**The formation energy across crystals that contain cadmium and the search for a target value**

The question: which of 11 crystals that contain cadmium has a formation energy of -1.399 eV/atom, within 0.060 eV/atom? The formation energy is calculated with PBE in VASP, one candidate at a time. For each candidate, the mean atomic mass is already known:

| candidate | mean atomic mass (u) |
|---|---|
| Mn2CdTe3 (P-6m2) | 101 |
| MgCd3Se4 (P-43m) | 85 |
| Mg3CdTe3S (Pmm2) | 75 |
| ZnCdTe2 (I-42d) | 108 |
| Zn2CdSe3 (Cmc2_1) | 80 |
| CdHg3SeS3 (Amm2) | 111 |
| ZnCdP2O7 (C2) | 32 |
| NbCdSb2 (P3m1) | 112 |
| Cd8Co4C (Fd-3m) | 88 |
| MgZn3Cd3O7 (Cm) | 48 |
| Cd5SeS4 (Immm) | 77 |

We know something from earlier results. In crystals that contain cadmium, the formation energy is mostly higher when the mean atomic mass is higher. The search uses this. First candidate: Cd5SeS4, with a formation energy of -0.489 eV/atom. Above the target, so we move to a lower mean atomic mass. MgZn3Cd3O7 (48 u) yields -1.402 eV/atom. This crystal is the one sought. The search took two runs.